Screening crystals that contain tantalum for a specified formation energy

The aim here is to identify, among 12 crystals that contain tantalum, a crystal whose formation energy equals -0.613 eV/atom within 0.040 eV/atom. Candidates are calculated one after another with optB86b-vdW in VASP. The volume per atom of each candidate is known from earlier calculations and is listed below.

| candidate | structure | volume per atom (Å³) |
|---|---|---|
| TaVS5 | P2_1/m | 26.041 |
| TaVN2 | P-6m2 | 9.648 |
| Ta2NbN3 | Amm2 | 10.890 |
| TaCrC2 | P4/mmm | 10.210 |
| TaVC2 | P4/mmm | 10.201 |
| Ti3TaSi8 | C222 | 14.210 |
| TaNbTe8 | P422 | 29.371 |
| TaSi | NiAs type | 15.912 |
| HfTa3Si2Ge2 | Pm | 16.414 |
| HfTaSi4 | F222 | 15.274 |
| TaMo3 | P4/mmm | 16.058 |
| Ta2VN3 | R32 | 10.136 |

The choice is guided by a trend in earlier results for crystals that contain tantalum: those with a larger volume per atom mostly show a higher formation energy.

The first calculation, for Ta2NbN3, gives a formation energy of -1.345 eV/atom.

Being too low, this value points to a crystal with a larger volume per atom. TaVS5, with 26.041 Å³, is calculated next and gives -0.714 eV/atom.

The last two results, joined by a straight line, point to a volume per atom of about 28.466 Å³. This is best matched among the remaining candidates by TaNbTe8 (29.371 Å³), for which the value is -0.279 eV/atom.

The search concluded without a result after three runs. Taken together with the guiding criterion, the computed values indicate a volume per atom between 26.041 Å³ and 29.371 Å³ for the sought crystal, but no untried candidate lies within that range. Of the crystals studied, TaVS5 came nearest, with -0.714 eV/atom.